### Candidates from crystals that contain cadmium with a target minimum direct gap

The aim is to find, among 11 crystals that contain cadmium, one with a minimum direct gap of 0.863 eV, within 0.060 eV. Candidates are calculated one by one with SCAN in GPAW 26.7.0. The crystal structures had been relaxed beforehand with r2SCAN.

The table below lists the mean atomic mass already known for each candidate.

| candidate | structure | mean atomic mass (u) |
|---|---|---|
| CdS | zinc blende | 72 |
| CaMg2CdTe4 | Cm | 89 |
| ZnCdTe2 | P3m1 | 108 |
| BeCd3S4 | I-42m | 59 |
| Cd4TeSe3 | Cm | 102 |
| Cd2HgSe3 | P3m1 | 110 |
| ZnCd3S4 | I-42m | 66 |
| CaMg2CdSe4 | Cm | 65 |
| ZnCdSn2O6 | R3 | 51 |
| Zn2Cd2Te2SeS | Pmm2 | 90 |
| Zn3CdSe4 | P-4m2 | 78 |

Trend from earlier results, limited to crystals that contain cadmium: higher mean atomic mass, mostly smaller minimum direct gap. Candidates are picked accordingly.

For ZnCd3S4, the first candidate, the minimum direct gap comes out as 1.631 eV.

Too high. The next choice is CaMg2CdTe4, whose mean atomic mass is higher at 89 u. It yields 2.158 eV.

Contrary to the rule of thumb, CaMg2CdTe4 is further from the target than the previous candidate. The mean atomic mass is not the only factor. Since the value is above the target, a candidate with a higher mean atomic mass follows: Cd2HgSe3, at 110 u. Result: 0.183 eV.

The straight line through the last two results reaches the target at a mean atomic mass of about 103 u, and Cd4TeSe3 (102 u) is closest among those left. It gives 0.679 eV.

The value is below the target, so Zn2Cd2Te2SeS comes next. Its mean atomic mass, 90 u, is lower, and its result is 0.831 eV.

This is the crystal sought, and the search ends.